It was to be found at which pressure the Young's modulus of GaP (zinc blende) comes to 133 GPa, within 1 GPa. For this, calculations were run with PBEsol in VASP. Only 0, 2, 4 and 8 GPa are available as settings for these runs.

The search was started at 4 GPa, where 140 GPa was obtained. Too high a value was obtained, and one run does not show which way to go. A second run at 0 GPa gave 133 GPa. This lies within the tolerance, and the search was stopped after two runs.